Selecting among crystals of space group P4/mmm by formation energy

To find which of 16 crystals of space group P4/mmm has a formation energy of −2.047 eV/atom within 0.100 eV/atom, candidates are calculated singly with PBEsol in VASP 6.6.1.

Earlier calculations give the mean nearest-neighbour distance for every candidate, as listed below.

| candidate | mean nearest-neighbour distance (Å) |
|---|---|
| Ru2WMo | 2.723 |
| InAg2Au | 2.887 |
| Na2ClF | 2.606 |
| CsZn4AsP2 | 2.583 |
| MnFePt6 | 2.723 |
| KLaSn2S6 | 2.685 |
| Ti2CuRu | 2.630 |
| Cu2AgPt | 2.600 |
| BaZrAl2O6 | 1.998 |
| TiMoSi4 | 2.611 |
| BaZr3O6 | 2.200 |
| Ta3In | 2.851 |
| GaCuSe2 | 2.589 |
| Mn2InAu | 2.727 |
| Cs2InAgBr6 | 2.899 |
| CsNb2TlO7 | 2.111 |

For crystals of space group P4/mmm, earlier results link the mean nearest-neighbour distance to the formation energy: where the mean nearest-neighbour distance is larger, the formation energy is mostly higher. The choice of candidates follows this.

For CsZn4AsP2, the first candidate, the formation energy comes out as −0.287 eV/atom. Since the value is above the target, CsNb2TlO7 is chosen for its smaller mean nearest-neighbour distance of 2.111 Å. Its result is −2.084 eV/atom. This is the crystal sought. The search took two runs.